**Volume per atom of NaCl (rock salt) as a function of strain along [110] under uniaxial stress**

We determine, with PBE+D3(BJ) calculations in CP2K, the strain along [110] under uniaxial stress that brings the volume per atom of NaCl (rock salt) to 22.022 Å³ within 0.020 Å³. The available settings are limited to -1.6, -0.8, 0, +0.8 and +1.6 %.

The first run, at 0 %, gives 22.067 Å³.
So far the value is too high. The next setting, -1.6 %, is chosen on the side indicated by the fact that stretching a crystal usually gives it more volume, and it gives 21.906 Å³.
A linear estimate from the last two runs places the target near -0.45 %. The closest setting that can be run is -0.8 %, and it gives 21.986 Å³.
No setting meets the target. The target lies between the results for the neighbouring settings -0.8 % and 0 %, but neither is within the tolerance. The closest is -0.8 %, with 21.986 Å³. Linear interpolation between the two results reaches 22.022 Å³ at about -0.44 %.